For Al5NiAg2 (Pmm2), an in-plane stress of 1.3 GPa is targeted, with a tolerance of 0.2 GPa. The biaxial strain in the (001) plane is varied, and each setting is calculated with PBEsol in SIESTA 5.4.2. Runs could be carried out at -2.4, -1.2, +1.2 and +2.4 % and at no other setting.

The first run, at +2.4 %, gives 3.1 GPa. The last result was too high. The correction follows from the fact that more stretching needs more tensile stress. The next run was made at -1.2 %. This gave -0.9 GPa. A linear estimate from the last two results points to about +0.8 %. The run at +1.2 %, the closest available setting, gives 1.3 GPa. This value is within the tolerance. The search ends after three runs.